The task is to determine at which pressure the lattice parameter a of Si5Ge2Sn3 (R3m) comes to 3.93 Å within 0.01 Å. Each run is an LDA calculation in CP2K. In this exercise the calculations can be carried out only at the settings 0, 1.5, 3 and 6 GPa, so the answer must be chosen from among these values.

At 3 GPa, the starting point, the result is 3.98 Å. At this stage the value is too high. It is known that pressure usually shortens the lattice parameters, and so the setting 6 GPa should bring the value closer to the target. The run gives 3.94 Å. This falls within the tolerance, and with it the search ends after two runs in all.